Which of 12 crystals that contain niobium has a Young's modulus of 509 GPa, to within 10 GPa? We calculate the Young's modulus with PET-OMat-S in UPET 0.3.1, one candidate at a time. Earlier calculations give the following values of formation energy for the candidates.

\begin{tabular}{lr}
\hline
candidate & formation energy (eV/atom) \\
\hline
TiTa2Nb2N5 (P-6m2) & -1.2586 \\
TiNbCo8W2 (P3m1) & -0.1001 \\
Ti2TaNbCo12 (I4/mmm) & -0.2317 \\
NbCrMo (Imma) & 0.0405 \\
Sc2Nb2AgAu (Cm) & -0.1210 \\
Ta3NbSi4C8 (I-4m2) & 0.1671 \\
NbCrN2 (P-6m2) & -0.7280 \\
NbWSi2 (R-3m) & 0.1539 \\
TaNbAl10Pt4 (Cmmm) & -0.6143 \\
ZrNbCN (I4\_1md) & -1.0925 \\
Nb2GaRh (Pmmm) & -0.3644 \\
NbAsI (Cm) & -0.2229 \\
\hline
\end{tabular}

For crystals that contain niobium, earlier results suggest that formation energy and Young's modulus mostly move in opposite directions. A candidate with a higher formation energy is therefore likely to have a lower Young's modulus, and we choose accordingly.

We begin with Ti2TaNbCo12, for which the calculation gives 268 GPa.

This is too low, so we turn to a crystal with a lower formation energy: ZrNbCN, whose formation energy is -1.0925 eV/atom. It gives 389 GPa.

The value lies below the target. Moving to a lower formation energy, we calculate TiTa2Nb2N5, whose formation energy is -1.2586 eV/atom, and get 505 GPa.

The search is finished, since this crystal comes close enough to 509 GPa. It took three runs.